## Finding a crystal with a set bulk modulus among crystals that contain titanium

The task was to find, among 13 crystals that contain titanium, one whose bulk modulus was 120.83 GPa within 6.00 GPa. Candidates were calculated one at a time with PET-OMAD-S in UPET 0.3.1.

Values of formation energy for all candidates were already available from earlier calculations:

```
candidate,structure,formation energy (eV/atom)
HfTi3N4,Pm-3m,-1.931
Ti2WSi5Ge,C2,-0.538
Ti7NbN8,C2/m,-1.867
ZrTiGe2,P-6m2,-0.676
HfTi2N3,Immm,-1.936
HfTi4CN4,R3m,-1.762
Ti3Nb3Al2C4,P3m1,-0.752
Ti3GaC2,P6_3/mmc,-0.891
TiTaNb2C4,I-4m2,-0.759
Ti2CdSi,Imma,-0.323
ZrTiTa2N4,Pmm2,-1.621
Hf2TiNb3N6,P3m1,-1.559
Ti4Al3Ga,Cmmm,-0.438
```

Earlier results for crystals that contain titanium showed that those with a higher formation energy mostly had a lower bulk modulus, and this guided the choice.

1. The search began with TiTaNb2C4, at 273.96 GPa.
2. Too high: the next choice was Ti2CdSi, whose formation energy was higher at −0.323 eV/atom. The result was 119.26 GPa.

It met the target of 120.83 GPa, so no further crystals were examined.